### Screening crystals that contain indium by volume per atom: a guide for beginners

Here we search among 14 crystals that contain indium for a crystal with a volume per atom of 26.79 Å³, give or take 0.60 Å³. Each candidate is calculated separately with PBEsol in VASP.

To guide the search, we use the mean atomic mass, which is already known for every candidate and is listed in the following table.

| candidate | mean atomic mass (u) |
|---|---|
| Ga2InN3 (Cmmm) | 49.38 |
| InP (I4/mmm) | 72.90 |
| In3Bi (ReO3 type) | 138.36 |
| InSb3 (Cu3Au type) | 120.03 |
| Ga2In2AsP3 (Cmm2) | 67.12 |
| GdIn3 (Cu3Au type) | 125.43 |
| InPd (CsCl type) | 110.62 |
| InCl (Cmc2_1) | 75.13 |
| Cs2InAgBr6 (Fm-3m) | 96.79 |
| Ga3InP4 (P-43m) | 55.99 |
| GaInAs2 (P1) | 83.60 |
| La2In8Rh (P4/mmm) | 118.12 |
| Ta3In2Se6 (P-6m2) | 113.30 |
| Ga3InP4 (Cm) | 55.99 |

A helpful pattern comes from earlier results for crystals that contain indium: when the mean atomic mass is higher, the volume per atom is mostly larger too. We use this to decide where to look.

1. Our first choice is Ga2In2AsP3. Its volume per atom turns out to be 23.28 Å³.
2. Since the result is too low, the next candidate should have a higher mean atomic mass. InCl, at 75.13 u, gives 27.33 Å³.

Since this result falls within the tolerance, we have found the crystal that matches 26.79 Å³, after two runs.